This section searches 11 crystals that contain nickel for one whose volume per atom is 11.92 Å³, within 0.20 Å³. Each candidate is calculated in turn with PBE in SIESTA 5.4.2. The following table lists the candidates and their mean atomic masses, which are already known.

| candidate | structure | mean atomic mass (u) |
|---|---|---|
| Ni4SiGe3 | Pm | 60 |
| Ni4Pt3RuSi8 | Pm | 72 |
| NiCuRh | Imm2 | 75 |
| NiAuPdSn | P3m1 | 120 |
| NbNiPt | Imm2 | 116 |
| ZrHfNi6 | P-6m2 | 78 |
| Hf2NiIr | P4/mmm | 152 |
| Ni6MoSi6 | P6/mmm | 47 |
| NiRuGe2 | P4/mmm | 76 |
| AlIn3Ni2Cu2 | I4mm | 77 |
| NiCu5 | P4/mmm | 63 |

The search is guided by earlier results for crystals that contain nickel, in which those with a higher mean atomic mass mostly also have a larger volume per atom.

1. The first result is that of Hf2NiIr: 16.83 Å³.
2. This is above the target, and ZrHfNi6 is chosen next for its lower mean atomic mass of 78 u. It yields 12.96 Å³.
3. According to a straight line through the last two results, a mean atomic mass of about 58 u should meet the target. The closest of the remaining crystals is Ni4SiGe3, with 60 u, which gives 13.47 Å³.
4. With Ni4SiGe3, the result moved in the wrong direction, so the mean atomic mass does not fully determine the outcome. The search continues from here. With the value too high, a candidate with a lower mean atomic mass follows. Ni6MoSi6, whose mean atomic mass is 47 u, gives 12.00 Å³.

With this, the search has found the crystal it was looking for after four runs.